Runs with MACE-MPA-0 in MACE 0.3.16 were carried out on Ba2LiScO4 (P4/mmm) to find the biaxial strain in the (001) plane that gives a volume per atom of 17.367 Å³, within 0.030 Å³. Only the settings -1, -0.5, 0, +0.5 and +1 % are available for the runs.

A first run was made at 0 %, giving 17.643 Å³.
With the value so far being too high, the search is moved towards -1 %, because stretching a crystal usually gives it more volume. This run gives 17.387 Å³.
At -1 %, a value of 17.387 Å³ was found, which meets the target of 17.367 Å³. The search took two runs.